## Finding the biaxial strain in the (10-10) plane that gives Hf (hcp) a set density

We want the biaxial strain in the (10-10) plane at which the density of Hf (hcp) reaches 13.63 g/cm³, within 0.03 g/cm³. PBEsol calculations in VASP answer this. Only a fixed set of settings is available: -1.5, -0.75, 0, +0.75 and +1.5 %.

Run one uses -0.75 % and yields 13.90 g/cm³. Physics points the way here: stretching a crystal usually lowers its density. With the value too high, we pick +0.75 %. The result is 13.63 g/cm³. The result is within the tolerance, so no further run is needed.